The question is which of 9 sheets that contain nitrogen has an electron affinity of 3.6 eV, within 0.1 eV. The electron affinity is calculated for one candidate at a time, with PBEsol in VASP. The band gap of every candidate is known from earlier calculations. It is shown below.

```
candidate,band gap (eV)
AlB2N3,3.900
Al3P2N,1.878
Ga3P2N,1.233
B2AsN,1.141
ZrIN,0.687
B3P2N,0.850
B6PN5,3.213
BiPN2F2,2.640
Al3BN4,3.003
```

Among sheets that contain nitrogen, a larger band gap mostly goes with a smaller electron affinity. Earlier results show this. We use it to choose the next candidate. We start with B2AsN. The calculation gives 4.0 eV. The result is too high. The search moves to a larger band gap. The next candidate is Ga3P2N, at 1.233 eV. It yields 3.7 eV. This value is close enough to 3.6 eV. The search is complete after two runs.